**A search through single layers that contain selenium for a given maximum atomic spin moment**

This search covers 8 single layers that contain selenium. The goal is a maximum atomic spin moment of 1.062 μB, within 0.020 μB. Candidates are calculated one at a time with PW91 in FLEUR. The crystal structures were relaxed beforehand with PBE.

The density of states near the Fermi level of each candidate was calculated earlier. The next table gives these values.

```
candidate  DOS within 0.2 eV of the Fermi level (states/eV per atom)
ReW2SeS5                                                       0.476
Hf2VSe6                                                        0.530
ZrVSe4                                                         0.501
VSnSe4                                                         0.499
VSe2                                                           0.496
CoNiTeSe                                                       0.941
HfVSe2S2                                                       0.436
CoCuTeSe                                                       0.857
```

For single layers that contain selenium, earlier results link two properties. A higher density of states near the Fermi level mostly comes with a larger maximum atomic spin moment. We pick candidates with this in mind.

First comes VSnSe4. The calculated maximum atomic spin moment is 1.012 μB.

This is too low. So we pick a crystal with a higher density of states near the Fermi level: Hf2VSe6, with 0.530 states/eV per atom. It gives 1.219 μB.

Draw a straight line through the last two points. It meets the target at a density of states near the Fermi level of about 0.506 states/eV per atom. We take ZrVSe4, with 0.501 states/eV per atom, which gives 1.174 μB.

The search ends here without a match. Based on the results so far and the rule that guided the search, the wanted crystal should have a density of states near the Fermi level between 0.499 states/eV per atom and 0.501 states/eV per atom. None of the untried candidates has a density of states near the Fermi level in that range. The closest result was that of VSnSe4, with 1.012 μB. The search took three runs in total.